The strain normal to the plane of Mo2SeS3 (P2_1/m) is to be brought to 0.556 %, within 0.100 %, by choosing the biaxial strain in the (001) plane. The calculations use VASP with r2SCAN+D3(BJ). Calculations can be done at -2.4, -1.2, +1.2 and +2.4 % and at no other setting.

The first value, obtained at +1.2 %, is -0.486 %.

It is known that a crystal that is stretched in a plane usually gets thinner across it. With the current value too low, the search continues at -2.4 %, which yields 1.022 %.

A straight line through the last two runs reaches the target at about -1.3 %. The nearest setting available is -1.2 %, which gives 0.492 %.

This is within the tolerance, and the search ends.